Searching among crystals of four elements for a crystal with a given formation energy

I search 12 crystals of four elements for a formation energy of -2.93 eV/atom, allowing 0.10 eV/atom. One candidate at a time, I compute the formation energy with PBEsol in CP2K.

The table below shows the volume per atom for every candidate, taken from earlier calculations.

```json
[
  {"candidate": "Hf3Rh3SiGe2 (P-6)", "volume per atom (Å³)": 15.99},
  {"candidate": "AlGaHgS4 (I-4)", "volume per atom (Å³)": 22.26},
  {"candidate": "Pb4TeSeS2 (P3m1)", "volume per atom (Å³)": 36.24},
  {"candidate": "BaHf2PbO6 (Pmm2)", "volume per atom (Å³)": 14.19},
  {"candidate": "BaTi2PbO6 (Pmm2)", "volume per atom (Å³)": 12.79},
  {"candidate": "ZrSi4Ge4C (Cm)", "volume per atom (Å³)": 19.67},
  {"candidate": "ScSbTe2S (Cm)", "volume per atom (Å³)": 28.13},
  {"candidate": "ZrHfPb2O6 (P4/mmm)", "volume per atom (Å³)": 14.22},
  {"candidate": "YScNb2O8 (I-4)", "volume per atom (Å³)": 11.48},
  {"candidate": "Ca2TaGaO6 (I4/m)", "volume per atom (Å³)": 11.56},
  {"candidate": "Mg2GeSnP4 (I-4)", "volume per atom (Å³)": 24.04},
  {"candidate": "HfTi2Nb2N5 (R3m)", "volume per atom (Å³)": 10.22}
]
```

Among crystals of four elements, a larger volume per atom has mostly gone with a higher formation energy in earlier results, and this guides my choice.

First I calculate YScNb2O8: -3.18 eV/atom. The result is below the target. Next I try BaTi2PbO6, whose volume per atom is larger (12.79 Å³), and obtain -2.82 eV/atom. The result is above the target. Next I try Ca2TaGaO6, whose volume per atom is smaller (11.56 Å³), and obtain -2.89 eV/atom. That matches the target of -2.93 eV/atom within the tolerance, so I stop here.